At which strain along [11-20] under uniaxial stress does the minimum direct gap of MgCdS2 (P3m1) reach 1.92 eV, within 0.01 eV? Calculations with PBE in GPAW answer this. Calculations are available only at 0, +1.5, +3 and +4.5 %.

The search starts at +1.5 %. This gives 1.88 eV. The value is below the target. The direction is not yet known, so a second run follows at 0 %. The result is 1.92 eV. The result lies within the tolerance. No further runs were needed.